Here's a search for the pressure at which ReTeS (R3m) has a lattice parameter a of 3.2066 Å (tolerance 0.0030 Å). All runs are PBE+D3(BJ), done in VASP 6.6.1. For reference, the setup only allows runs at 0, 1.5, 3 and 6 GPa.

At 0 GPa, the first calculation comes out at 3.2371 Å.
The value so far is too high. Since pressure usually shortens the lattice parameters, the next setting to try is 1.5 GPa, which gave 3.2210 Å.
Going by a straight line through the previous two points, the target should be near 2.8 GPa. At 3 GPa, the nearest setting on offer, the result is 3.2061 Å.
Good enough, as it's inside the tolerance, and the search ends there.